For MgZn3O4 (I-42m), we are looking for the biaxial strain in the (001) plane that gives a strain normal to the plane of 2.0 % within 0.2 %. Each run is a PBE calculation in VASP. Runs are only possible at -1.5, -0.75, +0.75 and +1.5 %.

We started at −0.75 % and got 1.1 %. Our current value is too low, and a crystal that is stretched in a plane usually gets thinner across it. That tells us which side to search, so the next setting was −1.5 %, giving 2.1 %. With 2.1 % at −1.5 %, the target of 2.0 % is met, and we stop there after two runs. Between the runs, the value would hit exactly 2.0 % at roughly −1.425 %, going by interpolation.